The search covers 9 crystals that contain lanthanum for a volume per atom of 17.4 Å³ ± 0.4 Å³. Each candidate is calculated separately with MACE-MPA-0 in MACE 0.3.16.

Known mean atomic mass for all candidates is listed below.

\begin{tabular}{lrr}
\hline
candidate & structure & mean atomic mass (u) \\
\hline
La2C3 & I-43d & 62.8 \\
KLaHfTiO6 & Pmm2 & 50.0 \\
LaY3O6 & P3m1 & 50.2 \\
La4Te3O3 & P2/m & 98.6 \\
LaAgO2 & R-3m & 69.7 \\
La3ScTi2O9 & P4/mmm & 46.8 \\
LaGaInNi & Cmmm & 95.5 \\
LaAgSO & P4/nmm & 73.7 \\
LaC2 & I4/mmm & 54.3 \\
\hline
\end{tabular}

In earlier results for crystals that contain lanthanum, the mean atomic mass and the volume per atom mostly rise together. A candidate with a higher mean atomic mass is therefore expected to have a larger volume per atom.

The first candidate is La4Te3O3, with a volume per atom of 25.7 Å³.

The result is above target. Next is La2C3, with a lower mean atomic mass of 62.8 u, giving 17.2 Å³.

With this result inside the tolerance, this crystal is the answer. The search ends.